Looking for a target formation energy among crystals that contain molybdenum

Out of 12 crystals that contain molybdenum, we want the one with a formation energy of -0.13 eV/atom, give or take 0.03 eV/atom. Each candidate gets its own MACE-MPA-0+D3(BJ) run in MACE 0.3.16. For each candidate we already know the mean atomic mass. Here it is:

```
candidate,mean atomic mass (u)
Mo2TeS3 (P-6m2),69
W3MoS8 (Pmm2),75
W3MoTe8 (Pmm2),139
WMoSe4 (Pmma),99
W2MoS6 (Cm),73
W3MoSe8 (Pmm2),107
WMoTe2S2 (P-6m2),100
MoTeSe (P-3m1),101
WMoTe4 (Cm),132
Mo3Se2S4 (Cm),64
W4MoS10 (Cm),77
Mo4SeS7 (P3m1),57
```

Earlier results on crystals that contain molybdenum tell us something. Mean atomic masses and formation energies mostly rise together there. A higher mean atomic mass points to a higher formation energy. That guides the search.

1. The first run is Mo3Se2S4, and it gives -0.89 eV/atom.
2. Below target. Next is WMoTe4, whose mean atomic mass is higher, at 132 u. We get -0.18 eV/atom.
3. Draw a straight line through the last two results. Target at a mean atomic mass of about 137 u. So we take W3MoTe8, whose mean atomic mass is 139 u. That gives -0.14 eV/atom.

Good. This is the crystal we wanted.